Which of 8 crystals that contain chromium has a Young's modulus of 45.7 GPa, within 10.0 GPa? Candidates are calculated one after another with PBE, run in VASP 6.6.1.

Earlier calculations give the following values of volume per atom for the candidates.

| candidate | structure | volume per atom (Å³) |
|---|---|---|
| CrFeB8 | P2/m | 7.287 |
| CrW | Cmmm | 14.087 |
| Cs2NaCrF6 | Fm-3m | 17.223 |
| Rb2NaCrF6 | Fm-3m | 15.690 |
| CrSi2 | I4/mmm | 11.905 |
| K2NaCrF6 | Fm-3m | 14.828 |
| Ca2CrWO8 | I-4m2 | 14.902 |
| CrTe | rock salt | 23.417 |

Earlier results for crystals that contain chromium show that those with a larger volume per atom mostly have a lower Young's modulus. This was used to guide the choice.

Ca2CrWO8 is calculated first. Its Young's modulus comes out as 71.7 GPa.

To bring the result down, Rb2NaCrF6 is calculated next, with a larger volume per atom of 15.690 Å³. It gives 58.1 GPa.

Since the last value exceeds the target, a candidate with a larger volume per atom is chosen. Cs2NaCrF6 (17.223 Å³) gives 44.6 GPa.

This crystal is the one sought, and the search ends.